Search for the biaxial strain in the (010) plane that brings the volume per atom of BaCa3O4 (C2/m) to 15.62 Å³, within 0.02 Å³, using PBE+D3(BJ) calculations in CP2K 2026.2. Only -2.25, -1.5, -0.75 and 0 % can be run, and nothing else is available.

Began at 0 % and got 15.94 Å³. As the value is too high and stretching a crystal usually gives it more volume, the search moves to -1.5 %. This gives 15.61 Å³. This meets the target. Setting -1.5 %, result 15.61 Å³, after two runs.